The question is which of 11 crystals of space group Pmm2 reaches a minimum optical phonon frequency of 35.6 cm⁻¹, give or take 5.0 cm⁻¹. Each candidate gets its own PET-OMat-S calculation in UPET 0.3.1. For each candidate, the bulk modulus is already known from earlier calculations, as shown in the table.

\begin{tabular}{lr}
\hline
candidate & bulk modulus (GPa) \\
\hline
Sc5In3N8 & 179.7 \\
InCu6Bi & 89.7 \\
Zn3HgSe2S2 & 56.7 \\
AlGa5As3P3 & 68.3 \\
V2GeSnH2 & 124.7 \\
Sc2ZrNbAg4 & 92.4 \\
Ta2NbVN4 & 329.1 \\
YHfNbAl & 82.3 \\
Cu5AgSn2 & 97.2 \\
MnCoB4 & 275.9 \\
ZnNiCuPt & 164.1 \\
\hline
\end{tabular}

So to pick the next candidate, we lean on what earlier results show for crystals of space group Pmm2: those with a higher bulk modulus mostly have a higher minimum optical phonon frequency.

1. First up is MnCoB4: 229.8 cm⁻¹.
2. The value being too high, the search turns to Zn3HgSe2S2, which has a lower bulk modulus (56.7 GPa). Its calculated value is 33.4 cm⁻¹.

So the search stops here: this crystal is the one, found after two runs.